The aim is to find the biaxial strain in its plane at which the minimum direct gap of CdSn5O6 (single layer) reaches 1.612 eV, within 0.010 eV, using r2SCAN calculations in VASP. At present, the calculations can be carried out at -1.6, -0.8, 0, +0.8 and +1.6 % only.

The search begins at +1.6 %, which gives 1.914 eV. Starting from an end setting gave a result that is too high. The search therefore proceeds in the one direction left open, to +0.8 %, where the result is 1.833 eV. Using a straight line through the two latest results gives about −1.38 %, and the run at −1.6 %, the nearest setting, gives 1.615 eV. Here the result falls within the tolerance around the target 1.612 eV, and the search ends.